The question here is which of 14 crystals of space group P4/mmm has a mean nearest-neighbour distance of 2.6643 Å, to within 0.0500 Å. I calculated the mean nearest-neighbour distance of the candidates one after another with PBE, using VASP 6.6.1. The mean atomic mass of each candidate is already known and is listed in the table below.

```
candidate  mean atomic mass (u)
SrCa2BiP                   81.5
Ti2PN                      35.2
KNb2BiO6                   53.0
Hf3Ti                     145.8
Al5Co                      32.3
Sr2TiNbO6                  41.2
La2CrFeO6                  48.2
Fe3Ni2                     57.0
Li2AlPb                    62.0
Ti2ZnNi                    55.0
Fe2Pd9Pt                  105.4
Tl2BrCl                   131.0
AlTlBi2                   162.3
K2HgSnBr6                  87.7
```

For crystals of space group P4/mmm, previous results indicate that the mean nearest-neighbour distance is mostly larger when the mean atomic mass is higher. This guided my selection.

I started the search with KNb2BiO6, whose mean nearest-neighbour distance came out as 2.1881 Å. The result lies below the target, which calls for a higher mean atomic mass. I took K2HgSnBr6, at 87.7 u, and its calculation gave 3.0406 Å. Drawing a straight line through the two most recent points, I expect the target at a mean atomic mass of roughly 72.4 u. I therefore calculated SrCa2BiP, whose mean atomic mass of 81.5 u is the closest left, and obtained 2.9527 Å. That is too high. Moving to a lower mean atomic mass, I calculated Ti2ZnNi, whose mean atomic mass is 55.0 u, and found 2.6420 Å. This matches the target of 2.6643 Å within the tolerance, so the search ended here after four runs.